What share of In replaced by Al gives In4AsP3 (Amm2) a mean nearest-neighbour distance of 2.48 Å, within 0.01 Å? PBEsol calculations in VASP provide the answer. Calculations are available only at 0, 25, 50, 75 and 100 %.

The first run, at 50 %, gives 2.43 Å. The value is too low. With one run the direction is unknown, so a second is made at 75 %, giving 2.41 Å. The value moved away from the target, so the search turns to 25 %. It gives 2.48 Å. That lies close enough to the target of 2.48 Å, and the search stops here.